At what share of Sr replaced by Ba is the volume per atom of Sr4CaO5 (I4/m) equal to 19.748 Å³, within 0.200 Å³? HSE06 calculations in the unnamed code give the answer. Calculations can be done at 0, 25, 50, 75 and 100 % and at no other setting.

At 0 % the result is 16.460 Å³.

Starting at the extreme setting left a value that is too low. Every remaining setting lies on one side. The next run uses 50 % and gives 18.094 Å³.

The step helped but not enough. Going further, to 75 %, gives 18.888 Å³.

Still short of the target after a step in the right direction. At 100 % the result is 19.671 Å³.

This meets the target of 19.748 Å³ within the tolerance, and the search ends after four runs.

For reference, the runs above are listed here in the order they were done.

| share replaced (%) | volume per atom (Å³) |
|---|---|
| 0 | 16.460 |
| 50 | 18.094 |
| 75 | 18.888 |
| 100 | 19.671 |